At which strain along [001] under uniaxial stress does the volume per atom of TiCrN2 (P4/mmm) reach 9.077 Å³, within 0.010 Å³? We answer this with PBE calculations in GPAW. Runs are only possible at the settings -3, -2, -1 and 0 %.

The search begins at 0 %, with a result of 9.267 Å³.

The current result is too high, and stretching a crystal usually gives it more volume. The search therefore moves to -1 % and obtains 9.202 Å³.

A straight line through the two latest runs hits the target near -2.9 %, so the next run is at -3 %. It gives 9.073 Å³.

With this result inside the tolerance, the search is complete.